The density of RuO2 (rutile) as a function of share of Ru replaced by Ir

Using vdW-DF3-opt2 in Quantum ESPRESSO, we search for the share of Ru replaced by Ir that gives RuO2 (rutile) a density of 8.1 g/cm³, within a tolerance of 0.2 g/cm³. Keep in mind that the runs are limited to 0, 25, 50, 75 and 100 %.

We start at 100 % and get 11.5 g/cm³.

We started at the edge of the range and landed too high. From here the search can only go one way, so we try 75 %. This gives 10.4 g/cm³.

Drawing a straight line through the last two results, we expect the target at about 23 %. At 25 %, the nearest setting we can use, the result is 8.2 g/cm³.

This lands close enough to 8.1 g/cm³, and we stop.